To find the biaxial strain in the (001) plane for which the volume per atom of Ti4CN3 (C2/m) equals 9.962 Å³ within 0.020 Å³, we run a series of MACE-MPA-0 calculations in MACE. The choice is restricted to the settings 0, +0.75, +1.5 and +2.25 %, since runs are possible at these values only.

The search begins at 0 %, with a result of 9.639 Å³. So far the value is too low. Since stretching a crystal usually gives it more volume, the next run moves to the side that this points to, with +1.5 %, and gives 9.856 Å³.

A linear estimate from the last two results puts the target near +2.23 %. We therefore run at +2.25 %, the closest available setting, and obtain 9.966 Å³. Since this lies within the tolerance, no further runs are needed.